### Which biaxial strain in the (001) plane gives MnO2 (Pnma) the maximum atomic spin moment I wanted

At what biaxial strain in the (001) plane does MnO2 (Pnma) reach a maximum atomic spin moment of 2.346 μB, within 0.004 μB? I worked it out with PBE calculations in Quantum ESPRESSO 7.5. My runs are limited to -3, -1.5, 0, +1.5 and +3 %, with nothing in between.

My first run was at 0 %, which gives 2.321 μB.
That is too low, and one run doesn't tell me which way to go, so I made a second run at -3 %. It gives 2.284 μB.
Fitting a straight line to the last two points puts the target near +2.0 %, so I ran the closest available setting, +1.5 %, and got 2.346 μB.
That meets the target within the tolerance, after three runs.